At which share of P replaced by As does the mean nearest-neighbour distance of PdPBr (P2_12_12_1) reach 2.324 Å, within 0.007 Å? Calculations with PBE in VASP 6.6.1 should answer this. Only a fixed set of settings can be run here: 0, 25, 50, 75 and 100 %.

The search begins at 25 %, with a result of 2.345 Å. That is too high. One run alone does not tell which way to go, so the next is at 75 %. It gives 2.406 Å. The last two runs, joined by a straight line, point to about 8 %. So the next run is at 0 %, the nearest setting available, and it gives 2.327 Å. Good enough. The search is finished.